The question here is which of 11 crystals that contain aluminium has an effective electron mass of 0.168 mₑ, within 0.010 mₑ. The effective electron mass is calculated for one candidate at a time with PBE in the unnamed plane-wave code.

The table below lists the band gap of each candidate, as known from earlier calculations.

```
candidate       structure  band gap (eV)
ScAl2InO6          P2_1/c          1.938
Lu3ScAl2Ga2O12         R3          4.108
TaAlGe2O6          P4/mmm          1.270
AlGaIn2S6              Cm          1.146
LuYAl2O6             Imm2          4.529
ScAlBi2O6           P-6m2          1.288
Al4Ga4Si3GeO20         P1          3.530
Al6Sb3AsP2             Cm          0.376
ScAlGa2N4              Pm          2.611
AlGaIn3P5              Pm          0.746
Lu2AlGaO6              R3          4.061
```

Earlier results for crystals that contain aluminium indicate that a larger band gap mostly goes with a larger effective electron mass, and the workflow uses this to choose among the candidates.

The first calculation, for Al6Sb3AsP2, yields 0.127 mₑ.

The result falls short of the target, so the search moves to AlGaIn3P5, whose band gap of 0.746 eV is larger. It gives 0.086 mₑ.

Against the rule of thumb, the result for AlGaIn3P5 lies further from the target than before, so the band gap does not account for everything. The search proceeds. Since the result lies below the target, a crystal with a larger band gap is taken next: TaAlGe2O6, at 1.270 eV, which gives 0.257 mₑ.

Drawing a straight line through the two most recent results places the target near a band gap of 0.997 eV. The nearest remaining crystal is AlGaIn2S6, at 1.146 eV, which yields 0.169 mₑ.

This crystal satisfies the target within the tolerance, which ends the search after four runs.